Which of 15 crystals that contain zinc had a transverse speed of sound of 1.5 km/s, within 0.1 km/s? The transverse speed of sound was calculated for one candidate at a time with PBE in VASP. For each candidate, the volume per atom was known from previous calculations. These values are collected in the following table.

\begin{tabular}{lrr}
\hline
candidate & structure & volume per atom (Å³) \\
\hline
ZnHg3Se4 & P-43m & 28.9 \\
MgZn2SeS2 & P3m1 & 22.3 \\
ZnCd4TeSe4 & R3m & 29.8 \\
Zn3Te2S & I-4m2 & 26.2 \\
ZnS2 & Pa-3 & 18.0 \\
ZnCdSe2 & Pmc2\_1 & 26.6 \\
Zn3SeS2 & P3m1 & 21.3 \\
ZnSiN2 & P3m1 & 10.8 \\
ZnHg2Te3 & C2 & 31.8 \\
MgZn2N2 & P-3m1 & 11.3 \\
Zn3Si2GeN6 & P31m & 11.2 \\
Mg3ZnO4 & R-3m & 9.7 \\
Zn3CdTe2Se2 & Fmm2 & 28.0 \\
ZnCd2Te2S & P3m1 & 30.7 \\
MgZnCd2Te4 & I-4 & 34.0 \\
\hline
\end{tabular}

For crystals that contain zinc, earlier results suggested that a larger volume per atom usually meant a lower transverse speed of sound, so the search followed that lead. First came Zn3Si2GeN6, and its transverse speed of sound turned out to be 4.1 km/s. With the result too high, the next pick was ZnCd2Te2S, whose volume per atom was larger at 30.7 Å³. It gave 1.5 km/s. This crystal met the target, and the search ended there.